The aim is to establish the thickness of a film with (11-20) faces for which the minimum direct gap of ZnCdO2 (P3m1) lies within 0.020 eV of 0.889 eV. To this end, runs at several settings were made with LDA in CP2K. Before these calculations, the structures were relaxed with a different method, PBEsol. The available settings are restricted to 5.1, 6.8, 8.4 and 10.1 Å, and no intermediate values can be computed.

The first run, at 8.4 Å, gives 0.723 eV. The value falls short of the target. One run alone does not indicate the direction of change, so a further run follows at 6.8 Å, giving 0.893 eV. It agrees with the target of 0.889 eV within the tolerance, which concludes the search.